## Finding a crystal with a target band gap among crystals of four elements

The task: among 13 crystals of four elements, find one with a band gap of 0.9 eV, within 0.1 eV. Each candidate takes an r2SCAN calculation in GPAW, run one after another. Before these calculations, the structures had been relaxed with a different method, PBEsol.

The mean atomic mass of every candidate is already known:

| candidate | mean atomic mass (u) |
|---|---|
| Al2InAs2P (Cm) | 58.3 |
| Na2TaNbO6 (Pm) | 41.6 |
| NaTi2BiO6 (P4/mmm) | 42.4 |
| Al3GaSb2As2 (Pmm2) | 68.0 |
| Al2GaIn3P6 (P3m1) | 54.5 |
| KVTl2F6 (Fm-3m) | 61.3 |
| SrLaGaO4 (I4mm) | 51.5 |
| PdPtSiGe (Pm) | 100.6 |
| Sc2ZrAs2Se2 (Pmmm) | 69.8 |
| Al2GaSb2As (Cm) | 73.7 |
| Mn6GaInC2 (Fm-3m) | 53.8 |
| Sc2GaAs2P (P-6m2) | 56.7 |
| AlGa2BP4 (Pm) | 37.6 |

Earlier results for crystals of four elements show that those with a higher mean atomic mass mostly have a smaller band gap. We use this to guide the choice.

1. The first candidate is PdPtSiGe, with a band gap of 0.0 eV.
2. The result is below the target, so we move to a lower mean atomic mass. The crystal Al2GaSb2As, at 73.7 u, gives 0.7 eV.
3. A straight line through the last two results puts the target at a mean atomic mass of about 66.0 u. Of the crystals left, Al3GaSb2As2 (68.0 u) comes nearest, and it gives 0.9 eV.

This crystal meets the target within the tolerance, and the search ends after three runs.